Goal: the strain along [0001] under uniaxial stress that brings the transverse strain of Zn4CdSe4S (R3m) to -0.21 %, within 0.04 %. Each run is a calculation with PET-OMAD-S in UPET 0.3.1. For reference, the settings that can be run are -1.5, -0.75, +0.75 and +1.5 %. Values in between cannot be computed directly.

Starting at +1.5 %, the calculation gives -0.39 %. The value so far is too low. Since a crystal that is stretched in one direction usually shrinks across it, the next run moves to -0.75 %, which gives 0.21 %. A straight line through the last two runs reaches the target at about +0.82 %. The nearest available setting is +0.75 %, which gives -0.20 %. With this result inside the tolerance, the search is complete after three runs.